At which biaxial strain in the (100) plane does the band gap of HfWO5 (C2) reach 2.580 eV, within 0.010 eV? Calculations with SCAN in VASP 6.6.1 answer this. These calculations start from structures relaxed with a different method, r2SCAN. Only the values 0, +1.2, +2.4 and +3.6 % can be sampled in the calculations.

The starting point is 0 %. It gives 2.713 eV. Run one used the outermost setting, and the value came out too high. The remaining settings are all on one side. The search moved to +2.4 %. This run gave 2.578 eV. This result lies close enough to the target of 2.580 eV. The search stops after two runs. Between the runs, an interpolation puts the exact value of 2.580 eV at about +2.36 %.